# Finding the biaxial strain in the (001) plane at which TaAl3 (I4/mmm) reaches a given maximum zone-centre phonon frequency without LO shift

For TaAl3 (I4/mmm), the biaxial strain in the (001) plane is sought at which the maximum zone-centre phonon frequency without LO shift comes to 335.0 cm⁻¹ within 2.0 cm⁻¹. The runs use HSE06 in the unnamed plane-wave code. Calculations are available only at the following settings: -1, 0, +1 and +2 %.

The search begins at 0 %, with a result of 364.1 cm⁻¹. A second run is needed to find the direction, since the value is too high. At −1 % it gives 378.9 cm⁻¹. A linear estimate from the last two runs points to about +2.0 %. The closest setting available is +2 %, which gives 336.1 cm⁻¹. The value falls inside the tolerance around the target, 335.0 cm⁻¹, and the search ends.